Finding a target lattice parameter a for CaZn2Sb2 (P-3m1) by varying the pressure

We want to find the pressure at which CaZn2Sb2 (P-3m1) has a lattice parameter a of 4.43 Å, allowing 0.01 Å either way. Each run is a calculation with PBE in GPAW. Runs are available at 0, 2, 4 and 6 GPa and at no other settings.

A first calculation at 0 GPa yields 4.48 Å.

A value that is too high can be corrected with some basic physics: pressure usually shortens the lattice parameters. So we move to 2 GPa. This gives 4.43 Å.

This result is close enough to the target, so the search stops after two runs.